## AgF (rock salt): setting the strain normal to the plane with the biaxial strain in the (110) plane

Using AM05 in VASP, we look for the biaxial strain in the (110) plane that brings the strain normal to the plane of AgF (rock salt) to -1.725 %, with a tolerance of 0.200 %. The available settings are limited to -1, -0.5, +0.5 and +1 %.

The first calculation is done at +1 %. It comes out at -2.323 %. Our current value is too low, and a crystal that is stretched in a plane usually gets thinner across it. The search therefore moves to +0.5 %, which gives -1.164 %. Neither +0.5 % nor +1 %, which are neighbours among the settings, gives a result within the tolerance, although the target of -1.725 % lies between their results. The closest is +0.5 %, with -1.164 %. A straight line between the two points reaches the target at about +0.74 %.